Task: find the pressure at which the lattice parameter a of BaMoO3 (cubic perovskite) reaches 4.036 Å, within 0.002 Å. Calculations with PBE in GPAW 26.7.0 answer this. Calculations can be set up at 0, 2, 4 and 6 GPa and at no other settings.

A first calculation at 0 GPa yields 4.066 Å. The value is too high. Since pressure usually shortens the lattice parameters, the next run uses 2 GPa, which gives 4.051 Å. The last two runs, joined by a straight line, meet the target at roughly 4.0 GPa. The next run is at 4 GPa: 4.037 Å. The target is met within the tolerance, which ends the search.